The task is to find, among 10 films with (11-20) faces that contain fluorine, a crystal with a band gap of 6.21 eV, give or take 0.30 eV. We compute the candidates one by one with r2SCAN in VASP 6.6.1. We already have the mean nearest-neighbour distance of every candidate from earlier calculations. The table shows them.

```
candidate,crystal structure,film,mean nearest-neighbour distance (Å)
RbAsF6(11-20),R-3,3.8 Å,1.88
KAsF6(11-20),R-3,7.4 Å,1.87
Ag2F(11-20),CdI2 type,7.4 Å,2.43
LuF3(11-20),P-3m1,5.8 Å,2.15
PbClF(11-20),P6_3/mmc,8.5 Å,2.50
CsSbF6(11-20),R-3,11.3 Å,2.05
BaAgF6(11-20),R-3m,11.3 Å,2.08
NaBiF4(11-20),R-3m,8.0 Å,2.24
LaSeF(11-20),P6_3/mmc,8.4 Å,2.57
CsAsF6(11-20),R-3,3.7 Å,1.91
```

We use a trend from earlier results for films with (11-20) faces that contain fluorine: where the mean nearest-neighbour distance is larger, the band gap is mostly smaller.

First candidate: CsAsF6(11-20), with 6.77 eV.

Since the result is too high, the next candidate has a larger mean nearest-neighbour distance: BaAgF6(11-20), at 2.08 Å, giving 0.00 eV.

The value is below the target. We move to a smaller mean nearest-neighbour distance and try CsSbF6(11-20) (2.05 Å), which gives 6.22 eV.

This crystal fits, and the search is done after three runs.